I look for the pressure at which the mean nearest-neighbour distance of AlP (zinc blende) comes to 2.32 Å, within 0.01 Å, using r2SCAN+D3(BJ) in the unnamed code. Only the settings 0, 1.5, 3 and 6 GPa can be calculated here.

The run at 0 GPa comes first and gives 2.36 Å.

The value so far is too high. Since pressure usually brings the atoms closer together, I moved to 3 GPa, which gave 2.34 Å.

A linear estimate from the last two runs puts the target near 6.0 GPa, so I run at 6 GPa, the closest available setting. It gives 2.32 Å.

This is within the tolerance, so I stopped after three runs.